Finding the biaxial strain in the (11-20) plane at which Cs2SnI3Br3 (R3m) reaches a given mean nearest-neighbour distance

For Cs2SnI3Br3 (R3m), the biaxial strain in the (11-20) plane was sought at which the mean nearest-neighbour distance equalled 3.0290 Å to within 0.0003 Å. The runs used r2SCAN in VASP. Only the settings -2, -1, 0, +1 and +2 % were available for the runs.

Starting at 0 %, the calculated value was 3.0225 Å.
At this point the result was too low. It is known that stretching a crystal usually moves its atoms apart. The search therefore moved to +2 %, which gave 3.0298 Å.
Since the target fell between the values at 0 % and +2 %, +1 % was chosen next. It gave 3.0285 Å.
The workflow stopped without success. Neither +1 % nor +2 %, adjacent among the available settings, gave a result within the tolerance, although the target of 3.0290 Å lay between them. +1 % was the closer, giving 3.0285 Å. A linear estimate put the matching setting at about +1.4 %.